## Finding the biaxial strain in the (001) plane at which Al5Ga3N8 (Cm) reached a chosen volume per atom

For Al5Ga3N8 (Cm), we looked for the biaxial strain in the (001) plane at which the volume per atom was 10.583 Å³, give or take 0.010 Å³. We ran PBEsol in VASP at one setting after another. We could only run calculations at -1.5, -1, -0.5 and 0 %, so we limited the search to these settings.

We began with a run at 0 %, which gave 10.800 Å³.

We were too high at this stage. Since stretching a crystal usually gives it more volume, we moved to −0.5 %, on the side that should correct this. That run gave 10.729 Å³.

We drew a straight line through the last two results. It crossed the target at about −1.53 %, so we ran the nearest available setting, −1.5 %, and got 10.586 Å³.

This was within the tolerance, so the search stopped here.